For BeO (wurtzite), the biaxial strain in the (0001) plane is sought at which the density equals 3.04 g/cm³ to within 0.01 g/cm³. The runs use PBEsol in Quantum ESPRESSO 7.5. Calculations can be done at -1, -0.5, 0, +0.5 and +1 % and at no other setting.

The first value, obtained at 0 %, is 3.02 g/cm³.

It is known that stretching a crystal usually lowers its density. With the current value too low, the search continues at −1 %, which yields 3.07 g/cm³.

The last two runs, joined by a straight line, point to about −0.40 %. At −0.5 %, the nearest setting available, the result is 3.04 g/cm³.

This is within the tolerance, and the search ends.